For AlNiCuRu (P4mm), the question is which strain along [001] under uniaxial stress yields a transverse strain of 0.4 % within 0.1 %. Calculations with WC, carried out in SIESTA, provide the answer. No settings other than -2, -1, +1 and +2 % were considered in the runs.

We begin at +1 %, where the calculation yields -0.4 %. The current value is too low, and the physics offers a clear guide here: a crystal that is stretched in one direction usually shrinks across it. Following this, the search turns to -2 %, where the value is 0.8 %. A straight line through the last two runs reaches the target at about -1.0 %. The nearest available setting is -1 %, which gives 0.4 %. The value falls within the tolerance, and the search stops here, having used three runs.